One candidate at a time, PBEsol calculations in Quantum ESPRESSO give the formation energy of 9 crystals that contain vanadium, with the aim of reaching -0.59 eV/atom within 0.08 eV/atom.

The following table lists the mean nearest-neighbour distance of each candidate, taken from earlier calculations.

```
candidate                 mean nearest-neighbour distance (Å)
VF2 (fluorite)                                          2.202
VTl3SeS3 (R3m)                                          2.487
VIr3 (Cu3Au type)                                       2.683
Ti2Nb2VN5 (I4mm)                                        2.086
Ta2VC3 (Immm)                                           2.154
HfVAl2Sb2 (F222)                                        2.761
RbVF3 (cubic perovskite)                                2.239
Ta2NbVC2N2 (P3m1)                                       2.181
VAl (Cmmm)                                              2.627
```

Among crystals that contain vanadium, a larger mean nearest-neighbour distance has mostly gone with a higher formation energy in earlier results, and the search uses this as a guide.

The search starts with Ti2Nb2VN5, which gives a formation energy of -1.49 eV/atom. With the value too low, a candidate with a larger mean nearest-neighbour distance follows. VTl3SeS3, whose mean nearest-neighbour distance is 2.487 Å, gives -0.57 eV/atom. This is the crystal sought, since its result meets the target of -0.59 eV/atom.